The mean nearest-neighbour distance of TaNbC2 (P-6m2) depends on the share of Nb replaced by W. Runs with r2SCAN in VASP 6.6.1 are used to find where it comes to 2.230 Å, within 0.003 Å. Runs can only be done at 0, 33.3, 66.7 and 100 %. Nothing in between is available.

At 100 %, the first calculation yields 2.218 Å. Run 1 was at an end of the available range. The value was too low. The search continues on the one remaining side. Setting 66.7 % gives 2.231 Å. This meets the tolerance, which ends the search after two runs.